Search over biaxial strain in the (001) plane for a wanted minimum direct gap of Zr2BrN2Cl (Pmm2)

Calculations with PBE+D3(BJ) in GPAW were used to find the biaxial strain in the (001) plane at which Zr2BrN2Cl (Pmm2) has a minimum direct gap of 1.83 eV, within 0.01 eV. The settings at which runs are possible are limited to -0.8, 0, +0.8 and +1.6 %.

A first run was made at +0.8 % and gave 1.76 eV.

Too low a value was obtained, and one run does not show which way to go. A second run at -0.8 % gave 1.91 eV.

By a linear estimate through the last two runs, about +0.05 % would be needed. At 0 %, the nearest setting available, 1.84 eV was obtained.

With this result the target of 1.83 eV is reached within the tolerance, and the search was ended after three runs.